Which pressure gives WSi2 (I4/mmm) the wanted density

This entry tracks a search over pressure for WSi2 (I4/mmm). The target is a density of 10.305 g/cm³ within 0.030 g/cm³, and each run uses rSCAN in VASP 6.6.1. Of all possible settings, only 0, 5, 10 and 15 GPa can be used in a run.

The search starts at 0 GPa, which gives 9.922 g/cm³.

Current result is too low, and pressure raises the density. That points to 10 GPa, which comes out at 10.312 g/cm³. Close enough to 10.305 g/cm³. Done after two runs.